The search seeks, among 10 crystals that contain zinc, one with a band gap of 2.09 eV to within 0.06 eV, calculating each candidate in turn with PBE in GPAW 26.7.0. The calculations use structures relaxed earlier with LDA. The table lists the known mean atomic mass of every candidate.

| candidate | mean atomic mass (u) |
|---|---|
| ZnCu (R-3m) | 64 |
| ZnCdSb3I (Cc) | 112 |
| MgZnO2 (P-4m2) | 30 |
| Mg3Zn5Te2Se6 (P1) | 71 |
| Zn4SeS3 (P-43m) | 55 |
| Zn2Cd2SeS3 (Pmm2) | 66 |
| ZnSnP2 (I-42d) | 62 |
| Zn8Cd2Te3Se4S3 (Pm) | 77 |
| YZn3As2P (P-6m2) | 67 |
| Mg2Zn3O5 (Cm) | 32 |

For crystals that contain zinc, earlier results indicate that the band gap mostly falls as the mean atomic mass rises: a higher mean atomic mass usually means a smaller band gap. This informs the selection.

For ZnCdSb3I, the first candidate, the band gap comes out as 0.98 eV. To raise the result, Mg3Zn5Te2Se6, with a lower mean atomic mass of 71 u, is calculated next: 1.39 eV. Too low, so the search turns to a lower mean atomic mass, choosing Zn4SeS3 (55 u), which gives 2.07 eV. This meets the target of 2.09 eV within the tolerance, so the crystal is the one looked for.